Ni3PtGe4 (P4/mmm): lattice parameter c controlled by pressure

The target is a lattice parameter c of 12.0870 Å for Ni3PtGe4 (P4/mmm), to within 0.0200 Å. The setting varied is pressure, and each run uses PET-OMat-S in UPET. Runs exist for 0, 5, 10 and 15 GPa only.

A first calculation at 0 GPa returns 12.2359 Å. At this point the value is too high. From physics, pressure usually shortens the lattice parameters, so 10 GPa comes next, with a result of 11.9969 Å. A straight line through the last two runs reaches the target at about 6.2 GPa. The nearest available setting is 5 GPa, which gives 12.0968 Å. With that, the result lies within the tolerance, and the search stops after three runs.

All runs are collected in the following table, in the order carried out.

```
pressure (GPa)	c (Å)
0	12.2359
10	11.9969
5	12.0968
```